Which of the crystals that contain tellurium meets the minimum direct gap requirement

Among 9 crystals that contain tellurium, we look for one whose minimum direct gap equals 0.62 eV within 0.04 eV. GPAW calculates the minimum direct gap at the RPBE level for one candidate at a time. Before these runs, PBEsol relaxes each crystal structure.

The mean atomic mass is known beforehand for each candidate:

```json
[
  {"candidate": "MgCdTe2", "structure": "R3m", "mean atomic mass (u)": 98},
  {"candidate": "Ge2Bi2Te4Se", "structure": "Cm", "mean atomic mass (u)": 128},
  {"candidate": "Mg2TeS", "structure": "P3m1", "mean atomic mass (u)": 52},
  {"candidate": "HfTeO4", "structure": "Cmmm", "mean atomic mass (u)": 62},
  {"candidate": "ZnTe", "structure": "P6_3mc", "mean atomic mass (u)": 96},
  {"candidate": "MgTe3", "structure": "P-42_1m", "mean atomic mass (u)": 102},
  {"candidate": "Zn6TeSe3S2", "structure": "C2", "mean atomic mass (u)": 68},
  {"candidate": "ZnTe", "structure": "zinc blende", "mean atomic mass (u)": 96},
  {"candidate": "Cd3TeO6", "structure": "P2_1/c", "mean atomic mass (u)": 56}
]
```

For crystals that contain tellurium, earlier results link a higher mean atomic mass to a smaller minimum direct gap in most cases, and the search follows this trend.

1. The search begins with Ge2Bi2Te4Se. Its minimum direct gap comes out at 0.30 eV.
2. That is too low, so the next candidate has a lower mean atomic mass: MgTe3, at 102 u. It gives 0.65 eV.

This crystal fits the target of 0.62 eV, and the search stops here.